For Cs3AuS (Pm-3m), we look for the pressure that gives a shortest interatomic distance of 3.24 Å within 0.01 Å. Each run is a calculation with PBEsol in the unnamed plane-wave code. Only the settings -1, 0, 0.3, 1.5, 5, 7.5 and 10 GPa can be used in the calculations.

Starting at -1 GPa, the value comes out as 3.42 Å. Because the current value is too high and pressure usually brings the atoms closer together, the setting is moved accordingly. The run at 0 GPa gives 3.27 Å.

According to a straight line through the last two points, the target lies at roughly 0.20 GPa. At 0.3 GPa, the nearest available setting, the value is 3.24 Å. This agrees with the target of 3.24 Å within the tolerance, which concludes the search after three runs.